Tuning the biaxial strain in the (0001) plane to reach a chosen band gap in CaSnBi2O6 (R-3)

Which biaxial strain in the (0001) plane brings the band gap of CaSnBi2O6 (R-3) to 4.072 eV? We accept anything within 0.020 eV. To find out, we run HSE06 in VASP 6.6.1. The structures were relaxed beforehand. That was done with PBE. The catch is that runs exist for -1.5, -0.75, 0, +0.75 and +1.5 % and for nothing in between.

Start with 0 %. The value comes out at 3.982 eV. This falls short. One run cannot show the direction, so we check +1.5 %. It gives 4.142 eV. From a straight line through the last two runs, the target sits at roughly +0.84 %. Running at +0.75 %, the closest option, gives 4.063 eV. This meets the target 4.072 eV within the tolerance. No more runs are needed.

All the runs are collected in the table that follows. The order is the order in which they were made.

```
strain (%)  band gap (eV)
0                   3.982
1.5                 4.142
0.75                4.063
```